### Strain along [100] under uniaxial stress and the density of Sc2AlInN4 (C2/m)

This section asks one question. What strain along [100] under uniaxial stress gives Sc2AlInN4 (C2/m) a density of 5.405 g/cm³, within 0.004 g/cm³? Runs with PBEsol in SIESTA 5.4.2 settle it. Only the settings 0, +0.8, +1.6 and +2.4 % are available for runs.

First, a run at 0 %. It gives 5.460 g/cm³.

A value that is too high calls for a change of setting. Since stretching a crystal usually lowers its density, the change went toward +0.8 %. This gave 5.433 g/cm³.

By a linear estimate from the last two runs, the target lies near +1.63 %. The closest setting is +1.6 %. Its result is 5.406 g/cm³.

The result lies within the tolerance. No further runs are needed.